The question here is at which strain along [001] under uniaxial stress the transverse strain of HfO2 (P4_2/nmc) reaches 0.09 %, within 0.02 %. We answer it with PET-OMAD-S calculations in UPET. The available settings are limited to -2, -1, +1 and +2 %.

At -2 %, the first calculation yields 0.20 %. Our current value is too high, and a crystal that is stretched in one direction usually shrinks across it. The search therefore moves to -1 %, which gives 0.10 %. The result is close enough to the target, so we are done after two runs.